**The biaxial strain in the (001) plane at which Zr3HfO8 (I-42m) reaches the wanted band gap**

The aim was a band gap of 4.46 eV for Zr3HfO8 (I-42m), within 0.01 eV, by adjusting the biaxial strain in the (001) plane. All runs were PBE calculations in ABINIT. We can run at -3.6, -2.4, -1.2 and 0 %, but not at anything in between or beyond those.

To begin with I did a run at 0 % and got 4.17 eV. The first run used a setting at one end of the range, and its result was too low. That leaves only the settings on one side, so I tried -1.2 % next, which gave 4.27 eV. A straight line through the last two runs reaches the target at about -3.5 %. The nearest available setting is -3.6 %, which gave 4.46 eV. That falls within the tolerance, so no further runs were needed.